Dependence of the density of Al2Ga3As3P2 (Cm) on share of Ga replaced by In

At what share of Ga replaced by In does the density of Al2Ga3As3P2 (Cm) equal 4.47 g/cm³ to within 0.02 g/cm³? This is determined by PBEsol calculations in VASP. The set of permitted settings is restricted to 0, 33.3, 66.7, 83.3 and 100 %.

The search begins at 100 %, where the value obtained is 4.57 g/cm³.

With 66.7 %, the next run gives 4.47 g/cm³. This setting was chosen because the first run, made at the outermost available setting, gave a value above the target, which leaves settings on one side only.

The tolerance is met, and no further runs are needed. The search took two runs.